## Searching crystals of three elements for a wanted volume per atom

Among 13 crystals of three elements, the one with a volume per atom of 19.0 Å³ is to be found, to within 0.5 Å³. The candidates are calculated one at a time in VASP with PBE+U.

The following table lists the mean atomic mass of each candidate, which is already known.

```
candidate	structure	mean atomic mass (u)
EuFeC4	Pbam	42.64
Li5CrO4	Pmmn	15.07
Eu4CoSn	F-43m	130.91
Gd2Pd3Pb2	Pbam	149.74
Eu2Al9Ir3	Cmcm	80.24
EuHgO2	P6_322	96.14
GdGa2Pd3	P6/mmm	102.66
Zn3Co2O5	P-1	39.40
Rb2CoF5	C2/m	40.61
KVF5	Pmc2_1	26.43
Gd3YO6	R-3	65.66
MnWO5	P4/n	45.54
Mn3Fe9O16	Pmm2	32.98
```

In earlier results for crystals of three elements, crystals with a higher mean atomic mass mostly showed a larger volume per atom. Candidates are therefore picked with this trend in mind.

The calculation is first made for Eu4CoSn, giving 31.8 Å³.

The value is too high. The next candidate is therefore EuFeC4, whose mean atomic mass of 42.64 u is lower, and 10.6 Å³ is found for it.

If a straight line is drawn through the last two results, the target is expected at a mean atomic mass of about 77.61 u. The closest candidate left is Eu2Al9Ir3 (80.24 u), for which 17.6 Å³ is obtained.

By a linear estimate through the last two points, a mean atomic mass of about 87.76 u would be needed. Of the candidates not yet calculated, EuHgO2 comes nearest, at 96.14 u, and its result is 19.1 Å³.

This result lies within the tolerance, and the search among the crystals is stopped here after four runs.